## Value of the pressure for a chosen mean nearest-neighbour distance in Cd3SnTe2S2 (P4/mmm)

Which pressure gives Cd3SnTe2S2 (P4/mmm) a mean nearest-neighbour distance of 2.845 Å, within 0.001 Å? Runs with r2SCAN in the unnamed code settle the question. Calculations are available only at the following settings: 0, 0.5, 1 and 2 GPa.

The first run, at 0.5 GPa, gives 2.849 Å.

Because pressure usually brings the atoms closer together and the value so far is too high, 1 GPa is the setting to try next. It gives 2.845 Å. With this value inside the tolerance, the search is complete after two runs.